Goal: among 9 crystals of space group P3m1, find one whose minimum direct gap is 1.69 eV within 0.10 eV. Method: PBE calculations in VASP, one candidate after another. The crystal structures were relaxed beforehand with a different method, PBEsol.

Below, the candidates are listed together with their mean atomic mass, which is known beforehand.

\begin{tabular}{lr}
\hline
candidate & mean atomic mass (u) \\
\hline
TiSi3C4 & 22.5 \\
HfSi3O8 & 32.6 \\
Zn2CdHgSe4 & 95.0 \\
MgZnO2 & 30.4 \\
Si3SnO8 & 27.6 \\
CdPbSe2 & 119.4 \\
Sc2CS & 33.5 \\
Y3ScAl4In4N12 & 43.6 \\
Cd5HgS6 & 79.6 \\
\hline
\end{tabular}

The choice is guided by earlier results for crystals of space group P3m1. In these, the crystals with a higher mean atomic mass mostly have a smaller minimum direct gap.

1. First, HfSi3O8 is calculated. The result is a minimum direct gap of 4.52 eV.
2. This is too high, so the next candidate should have a higher mean atomic mass. We take Zn2CdHgSe4, whose mean atomic mass is 95.0 u. It gives 0.21 eV.
3. Linear estimate from the last two results: mean atomic mass about 73.6 u. The nearest remaining candidate, Cd5HgS6 at 79.6 u, gives 0.74 eV.
4. From the last two results, a straight line points to a mean atomic mass near 52.0 u. Y3ScAl4In4N12 is nearest among those left, with 43.6 u, and gives 1.76 eV.

This matches the target of 1.69 eV within the tolerance, so this crystal is the one we are looking for.